Pressure and the lattice parameter a of CoS2 (Pa-3)

This section asks one question. What pressure gives CoS2 (Pa-3) a lattice parameter a of 5.350 Å, within 0.003 Å? Runs with PBEsol in VASP settle it. Only the settings 0, 1.5, 3 and 4.5 GPa are available for runs.

The first run, at 4.5 GPa, gives 5.333 Å. A value that is too low calls for a change of setting. Since pressure usually shortens the lattice parameters, the change went toward 1.5 GPa. This gave 5.377 Å. A straight line through the last two runs reaches the target at about 3.3 GPa. The nearest available setting is 3 GPa. It gives 5.352 Å. This is within the tolerance, and the search ends.